Finding the pressure that gives ZrTa2NbN4 (Cmmm) the wanted mean nearest-neighbour distance

This section asks which pressure gives ZrTa2NbN4 (Cmmm) a mean nearest-neighbour distance of 2.2159 Å, within 0.0005 Å. Each run is a PBE calculation in Quantum ESPRESSO. The choice is restricted to the settings 0, 1.5, 3 and 4.5 GPa, since runs are possible at these values only.

At 3 GPa, the starting point, the result is 2.2123 Å. It is well established that pressure usually brings the atoms closer together. With the current value too low, the sensible next choice is 1.5 GPa, and it yields 2.2159 Å. This meets the tolerance, and the search ends here, having taken two runs in total.